**The band gap of SnSiO4 (F-43m) as a function of pressure, with a search for a target value**

Here I determine, with RPBE calculations in VASP 6.6.1, the pressure at which SnSiO4 (F-43m) has a band gap of 3.16 eV within 0.01 eV. Before these calculations, the structures were relaxed with PBEsol. My calculations cover 0, 0.5, 1, 1.5 and 2 GPa and nothing else.

Starting at 2 GPa, I get 3.24 eV. At the extreme setting used first, the computed value is too high. The remaining settings lie on a single side, and 1 GPa is taken next. It gives 3.15 eV. With this, the search is done. The result is within the tolerance, and it took two runs. Interpolating between the runs, I estimate that exactly 3.16 eV lies at about 1.111 GPa.